**The maximum zone-centre phonon frequency without LO shift of crystals that contain ruthenium and the closest match to a target**

The task is to find, among 11 crystals that contain ruthenium, one with a maximum zone-centre phonon frequency without LO shift of 656.80 cm⁻¹ within 20.00 cm⁻¹. Candidates are calculated one by one with PET-OMat-S in UPET. The table gives the volume per atom of the candidates, known from earlier calculations.

| candidate | volume per atom (Å³) |
|---|---|
| CoRu (Cmme) | 12.9 |
| LaRu2BiO6 (P4/mmm) | 12.6 |
| Ru3WGe4 (R3) | 15.0 |
| NbRuO4 (Cmmm) | 11.5 |
| KGdRu2S6 (P4/mmm) | 20.1 |
| TaV4RuO12 (Cmmm) | 10.8 |
| Nb8Ru (I4/mmm) | 17.8 |
| Nb4Co4NiRu (P4/mmm) | 14.2 |
| Al2CuRu (Cmme) | 13.5 |
| ScAl2RuO6 (R3) | 10.0 |
| Co3IrRu3 (P3m1) | 12.8 |

For crystals that contain ruthenium, earlier results link a larger volume per atom to a lower maximum zone-centre phonon frequency without LO shift in most cases. The choice of the next candidate follows this trend. The search starts with KGdRu2S6, which gives 595.52 cm⁻¹. The result is too low. A crystal with a smaller volume per atom follows, Nb8Ru at 17.8 Å³, and gives 216.92 cm⁻¹. The result for Nb8Ru moved away from the target, against the rule of thumb, so the volume per atom is not all that counts. Since the value lies below the target, NbRuO4 is chosen next for its smaller volume per atom of 11.5 Å³. It yields 644.37 cm⁻¹. The result lies within the tolerance, so this crystal is the one sought. The search took three runs.